Here's a search through 12 crystals that contain lead for a mean nearest-neighbour distance of 2.682 Å (tolerance 0.030 Å). Each mean nearest-neighbour distance is an LDA calculation in SIESTA, done one candidate at a time. The mean atomic mass is already known for every candidate:

```
candidate     structure  mean atomic mass (u)
Cd4Pb2Te3Se3       P3m1                123.65
Si4Ge2PbC3         Imm2                 50.08
Pd2PbO3            Cmmm                 78.01
Pb2SO             P-4m2                115.61
GePbC2            P-6m2                 75.96
GeSnPb2            P3m1                151.44
Cd6HgPbSe8           Pm                107.13
TiSnPb2O6         Fm-3m                 67.70
PbSO3            P2_1/m                 57.45
CdPb4Se5         I4/mmm                133.61
Na2InPb           F-43m                 92.00
SrSn2PbSe6       P4/mmm                100.61
```

Earlier results for crystals that contain lead show that a higher mean atomic mass mostly goes with a larger mean nearest-neighbour distance, so that's a useful guide for picking the next candidate.

Na2InPb comes first, at 3.214 Å. That's above the target. Next is PbSO3, whose mean atomic mass is lower at 57.45 u, and it gives 1.760 Å. Going by a straight line through the last two results, the target sits at roughly 79.36 u in mean atomic mass. Next is Pd2PbO3 (78.01 u), the closest match left, at 2.106 Å. After three runs, I have to report that the search came up empty. The results and the search rule both point to a mean atomic mass somewhere between 78.01 u and 92.00 u, and there's no untried candidate in that interval. Na2InPb's value of 3.214 Å was the nearest we got.